# Searching crystals that contain indium for a target minimum direct gap

This section identifies which of 13 crystals that contain indium has a minimum direct gap of 0.60 eV, within 0.08 eV. We calculated candidates one by one with r2SCAN in VASP. Before these calculations, the structures were relaxed with PBEsol. The mean atomic mass of each candidate is known and given in the table.

| candidate | structure | mean atomic mass (u) |
|---|---|---|
| In3BN4 | P3m1 | 51 |
| BaInAs | P3m1 | 109 |
| ScGaIn2O6 | R3 | 44 |
| Ga5InAs5P | P3m1 | 72 |
| In2S3 | R-3c | 65 |
| Sc6InN7 | R-3m | 34 |
| CuInS2 | I-42d | 61 |
| AgInTe2 | I-42d | 119 |
| InAlN2 | R3m | 42 |
| AlGaInAs3 | Imm2 | 73 |
| Ga2InAs3 | C222_1 | 80 |
| ScInN2 | P4/mmm | 47 |
| ZnAlInO4 | R3m | 39 |

Among crystals that contain indium, a higher mean atomic mass mostly goes with a smaller minimum direct gap, according to earlier results. This trend guided the search.

The first candidate is Sc6InN7. Its minimum direct gap is 1.54 eV. To lower the result, we chose In2S3, whose mean atomic mass is higher (65 u). This gives 1.36 eV. The value is too high. The next candidate, Ga2InAs3, has a higher mean atomic mass of 80 u and gives 0.57 eV. The result is within the tolerance, so the search ends with this crystal after three runs.